## A search among crystals of the CsCl type for a given lattice parameter a

Which of 11 crystals of the CsCl type reaches a lattice parameter a of 3.605 Å within 0.040 Å? We answer this by calculating each candidate in turn with PBE in VASP 6.6.1. For every candidate, we know the mean atomic mass in advance, as the table shows.

<table>
<tr><th>candidate</th><th>mean atomic mass (u)</th></tr>
<tr><td>GeBr</td><td>76.3</td></tr>
<tr><td>FeO</td><td>35.9</td></tr>
<tr><td>KAg</td><td>73.5</td></tr>
<tr><td>BeNi</td><td>33.9</td></tr>
<tr><td>MgRe</td><td>105.3</td></tr>
<tr><td>SbP</td><td>76.4</td></tr>
<tr><td>AlRh</td><td>64.9</td></tr>
<tr><td>GaCo</td><td>64.3</td></tr>
<tr><td>CaNb</td><td>66.5</td></tr>
<tr><td>YAu</td><td>142.9</td></tr>
<tr><td>OsSb</td><td>156.0</td></tr>
</table>

Earlier results for crystals of the CsCl type show that those with a higher mean atomic mass mostly have a larger lattice parameter a. This guides the choice of candidates. Our first calculation, on AlRh, returns 3.001 Å. The result falls short of the target. We therefore pick MgRe, whose mean atomic mass is higher at 105.3 u, and obtain 3.181 Å. Too low. The next candidate, YAu, has a higher mean atomic mass (142.9 u) and yields 3.603 Å. This crystal is the one the search looks for, so it ends here.